For Ni2Ge (Pnma), which biaxial strain in the (001) plane gives a volume per atom of 11.381 Å³? A result within 0.010 Å³ counts. We find out with PET-MAD-S 1.6 in UPET 0.3.1. The calculations can be done at -2.25, -1.5, -0.75 and 0 %. No other settings are available.

The first try is at 0 %, and it gives 11.547 Å³. With the value too high, we look to what we know: stretching a crystal usually gives it more volume. This points to −0.75 %, which gives 11.462 Å³. A straight line through the last two runs reaches the target at about −1.46 %. The nearest available setting is −1.5 %. It gives 11.380 Å³. That is within the tolerance, so the search stops here.

All the runs above are gathered in the next table. The order is the order in which they were run.

\begin{tabular}{lr}
\hline
strain (\%) & volume per atom (Å³) \\
\hline
0 & 11.547 \\
-0.75 & 11.462 \\
-1.5 & 11.380 \\
\hline
\end{tabular}